**Target mean nearest-neighbour distance for BiSb3Te3Se3 (R3m): search over the strain along [100] under uniaxial stress**

The question is at which strain along [100] under uniaxial stress the mean nearest-neighbour distance of BiSb3Te3Se3 (R3m) reaches 2.934 Å, within 0.001 Å. It is answered by PBE+D3(BJ) calculations in VASP. Runs may be carried out at -1.6, -0.8, 0, +0.8 and +1.6 %, and at no other settings.

A starting run at 0 % yields 2.947 Å.

It is known that stretching a crystal usually moves its atoms apart. With the current value too high, the search was therefore moved to −1.6 %, which gave 2.934 Å. This result is accepted, as it falls within the tolerance of the target. The search required two runs.